The question is which of 14 crystals of three elements reaches a mean nearest-neighbour distance of 2.6732 Å to within 0.0300 Å. Candidates are calculated one after another with PBE in SIESTA 5.4.2. The mean atomic mass of each candidate is already known and is listed below.

| candidate | mean atomic mass (u) |
|---|---|
| MnSnO3 (R-3) | 44.3 |
| Pd2SiGe (P2_1/m) | 78.4 |
| Mn3GaN (Pm-3m) | 49.7 |
| LaMoSb3 (Pbcm) | 120.0 |
| AgPd2Sn (P-6m2) | 109.9 |
| Sr2In2O5 (Ima2) | 53.9 |
| GaAgO2 (P3m1) | 52.4 |
| CdHg3S4 (Cm) | 105.3 |
| Ti2CO6 (C222) | 22.6 |
| HfSnSe4 (Cmmm) | 102.2 |
| Na5In3O4 (C2/m) | 43.6 |
| Mg4CuAs3 (P-6m2) | 48.2 |
| Li3GaN2 (I4_1/amd) | 19.8 |
| Y3ScO6 (Cmc2_1) | 40.8 |

The choice is guided by earlier results for crystals of three elements: in most of them, a higher mean atomic mass is accompanied by a larger mean nearest-neighbour distance.

1. First to be calculated is Sr2In2O5, with 2.1997 Å.
2. Below target. Next: HfSnSe4, higher mean atomic mass (102.2 u). Result: 2.6815 Å.

This crystal meets the target of 2.6732 Å, which concludes the search after two runs.